Crystals that contain hydrogen screened for a prescribed band gap

This section describes a search among 13 crystals that contain hydrogen for a band gap of 3.5 eV, with a tolerance of 0.2 eV. Calculations are performed with PBE+D3(BJ) in VASP, one candidate at a time.

Values of formation energy from earlier calculations are given for each candidate in the following table.

| candidate | structure | formation energy (eV/atom) |
|---|---|---|
| AuBiH4O4 | P2/m | -0.86 |
| LiPH2O2 | C2/m | -1.41 |
| AlAuH4 | Cmmm | 0.24 |
| KCuH2O2 | C2 | -0.98 |
| TaBiH2S6 | R3 | -0.18 |
| Ba2GaAuH8 | P4mm | -0.14 |
| MgH2O2 | P-3m1 | -1.81 |
| AsHSe3 | R-3 | 0.23 |
| Ba2HgSnH8 | P4mm | -0.12 |
| VAsH | P3m1 | 0.02 |
| CdH2O2 | P-3m1 | -1.07 |
| K2CaH2Cl2 | P4/mmm | -1.34 |
| LiH2N | Fddd | -0.58 |

Earlier results for crystals that contain hydrogen show that those with a higher formation energy mostly have a smaller band gap. This is used to guide the choice of candidates.

1. A first calculation is made for VAsH, yielding 0.0 eV.
2. This result is below the target, so a crystal with a lower formation energy is taken next: K2CaH2Cl2, whose formation energy is -1.34 eV/atom. It gives 3.5 eV.

With this result inside the tolerance, the crystal is identified as the one sought, after two runs.